Screening crystals that contain titanium for a chosen value of the density

This section seeks, among 13 crystals that contain titanium, one whose density is 6.582 g/cm³ within 0.100 g/cm³. Each candidate is calculated in turn with PBE in the unnamed plane-wave code. Already known for all candidates, the mean atomic mass is collected in the table below.

| candidate | structure | mean atomic mass (u) |
|---|---|---|
| TiTe3Se | P4mm | 101.93 |
| TiTa2Si3 | P4/mmm | 82.34 |
| ZrTi3C4 | Cmmm | 35.36 |
| TiTe2 | P6/mmm | 101.02 |
| Ti2W3 | I4/mmm | 129.45 |
| TiSn2O6 | Cm | 42.36 |
| SrTiO3 | Cm | 36.70 |
| TiTe2 | rutile | 101.02 |
| SrTiO3 | Cmmm | 36.70 |
| TiO2 | fluorite | 26.62 |
| TiH5 | P6/mmm | 8.82 |
| TiC | Cmmm | 29.94 |
| TiB2 | P4/mmm | 23.16 |

Among crystals that contain titanium, a higher mean atomic mass has mostly gone with a higher density in earlier results, and the choice of candidates follows this. For TiB2, the first candidate, the density comes out as 3.204 g/cm³. Too low a result points to a higher mean atomic mass, and TiTe2 (P6/mmm), at 101.02 u, is calculated next, yielding 6.641 g/cm³. With this result inside the tolerance, the search among crystals ends after two runs.